For Cu3Au (Cu3Au type), the isotropic strain giving a shortest interatomic distance of 2.645 Å within 0.007 Å is sought by calculation (r2SCAN, the unnamed code). Available settings for the runs: -2.72, 0, +0.71, +0.98 and +2.41 %. No other values can be run.

Starting at +0.71 %, the result is 2.660 Å. Current value: too high. Since stretching the lattice lengthens the bonds, the next setting is 0 %. Result: 2.641 Å. That meets the target 2.645 Å within tolerance. Search stopped after two runs. For exactly 2.645 Å, interpolation gives about +0.149 %.